For AlAgCl4 (C2/m), runs with HSE06@PBE in GPAW were used to locate the number of layers that gives an electron affinity of 3.158 eV ± 0.020 eV. Prior to these calculations, all structures had been relaxed using PBE+D3(BJ). The search is restricted to the computed settings, namely 1, 2, 3 and 4 layers.

The search begins at 1 layer, where the result is 2.810 eV.

A value that is too low at the outermost setting leaves only one direction open. This was the outcome of the first run, and the search continued with 3 layers, which gave 3.113 eV.

The direction was correct, but the target was not yet reached. At 4 layers, the result is 3.157 eV.

This is within the tolerance, and the search ends here.

All of the runs described in this section appear in the table below, ordered as they were performed.

\begin{tabular}{lr}
\hline
layers & electron affinity (eV) \\
\hline
1 & 2.810 \\
3 & 3.113 \\
4 & 3.157 \\
\hline
\end{tabular}